Biaxial strain in the (010) plane and the volume per atom of CoNiSi2 (Pmc2_1)

At which biaxial strain in the (010) plane does the volume per atom of CoNiSi2 (Pmc2_1) come to 12.4 Å³, within 0.1 Å³? The question is addressed by calculations with PBE, carried out in VASP. Runs can be carried out at -1.5, 0, +1.5 and +3 %, and at no other settings.

For the first run, at 0 %, the value obtained is 12.0 Å³. Given that stretching a crystal usually gives it more volume, and that the present value is too low, the setting +1.5 % follows. Its result is 12.2 Å³.

Drawing a straight line through the two most recent results puts the target near +3.0 %. The closest setting that can be used, +3 %, yields 12.4 Å³. In total three runs were needed, as this result falls within the tolerance.